The question here is which pressure gives EuPd2Ge2 (P4/nmm) a volume per atom of 17.67 Å³, to within 0.09 Å³. Calculations with PBE, run in VASP, are used to answer it. The possible settings for a run are limited to 0, 4, 8 and 12 GPa, so the answer has to be found among these values.

Starting at 4 GPa, the result is 18.83 Å³. So far the result is too high. It is known that pressure lowers the volume per atom. The search therefore continues with 8 GPa, and the calculation returns 18.23 Å³. Assuming a straight-line dependence through the last two runs, the target would be met at about 11.7 GPa. At 12 GPa, the nearest available setting, the result is 17.71 Å³. With this the target of 17.67 Å³ is met within the tolerance, and the search is complete.